Target: a longitudinal speed of sound of 4.25 km/s ± 0.01 km/s for GaAlSb2 (P-4m2). Runs with PBEsol in Quantum ESPRESSO vary the biaxial strain in the (001) plane until the target is met. Runs are possible only at -1.2, 0, +1.2 and +2.4 %.

The first run, at 0 %, gives 4.37 km/s. The value is too high. To learn which way it moves, we run at +1.2 % as well and obtain 4.31 km/s. The last two runs, joined by a straight line, point to about +2.4 %. The next run, at +2.4 %, the nearest available setting, gives 4.25 km/s. The value falls within the tolerance. No further run is needed.